Among 11 films that contain aluminium, the aim is an electron affinity of 4.023 eV (tolerance 0.080 eV). Candidates are calculated one by one using LDA in VASP. These calculations start from structures relaxed with PBEsol. The candidates and their band gap, as obtained in earlier calculations, are:

```
candidate          crystal structure                     film  band gap (eV)
Al5Sb3As2(11-20)                   –  11 Å, As at the surface           1.22
AlN(10-10)                  wurtzite                   16.2 Å           2.77
Sc2Al3InN6(10-10)               P31m                   14.8 Å           2.09
TaAlSeO3(001)                      –  10 Å, Se at the surface           1.11
Al2AsP(11-20)                    R3m                    3.9 Å           2.00
AlBSbAs(11-20)                  P3m1                    7.5 Å           0.20
AlNO4(100)                      P2_1                   11.6 Å           1.78
ScAl2InO6(010)                P2_1/c                    5.1 Å           2.08
AlGaO3(11-20)                    R-3                    7.3 Å           2.29
Al2O3(0001)                   P3_121                    8.3 Å           3.42
AlInO3(11-20)                    R3c                   10.3 Å           1.82
```

Guided by earlier results for films that contain aluminium, in which the electron affinity is mostly smaller where the band gap is larger, the search proceeds accordingly.

1. First, Sc2Al3InN6(10-10) is calculated, yielding 2.488 eV.
2. The result falls short of the target. We turn to TaAlSeO3(001), whose band gap is smaller at 1.11 eV, and obtain 5.120 eV.
3. A straight line through the last two results puts the target at a band gap of about 1.52 eV. Of the remaining candidates, AlNO4(100) comes nearest (1.78 eV) and gives 5.293 eV.
4. Against expectation, the value for AlNO4(100) moved away from the target, showing that band gap is not all that counts. Since the value lies above the target, we choose Al2AsP(11-20), a crystal with a larger band gap (2.00 eV). It returns 4.002 eV.

The search concludes with this crystal, which matches the target.